# Elemental crystals: selection by Drude plasma energy

Calculations with r2SCAN+rVV10 in the unnamed plane-wave code, made for one candidate at a time, are used to identify which of 9 elemental crystals has a Drude plasma energy of 8.913 eV, within 0.100 eV.

Known from earlier calculations, the Fermi velocity of the candidates is as follows.

<table>
<tr><th>candidate</th><th>structure</th><th>mean Fermi velocity (×10⁵ m/s)</th></tr>
<tr><td>Cu</td><td>R-3m</td><td>10.56</td></tr>
<tr><td>Rh</td><td>fcc</td><td>6.44</td></tr>
<tr><td>Pd</td><td>P6_3/mmc</td><td>2.44</td></tr>
<tr><td>Pd</td><td>fcc</td><td>2.94</td></tr>
<tr><td>Cu</td><td>fcc</td><td>11.39</td></tr>
<tr><td>Pd</td><td>R-3m</td><td>2.41</td></tr>
<tr><td>Rh</td><td>hcp</td><td>4.25</td></tr>
<tr><td>Rh</td><td>P6_3/mmc</td><td>4.36</td></tr>
<tr><td>Rh</td><td>bcc</td><td>4.58</td></tr>
</table>

Previous results show a trend within elemental crystals: a higher Fermi velocity mostly goes with a higher Drude plasma energy. The search uses this to choose.

For the first candidate, Rh (hcp), the Drude plasma energy comes out as 8.539 eV.

Because the last result is too low, Rh (bcc) is chosen next for its higher Fermi velocity, 4.58 ×10⁵ m/s. It yields 8.935 eV.

In total two runs were needed to find the crystal that was looked for.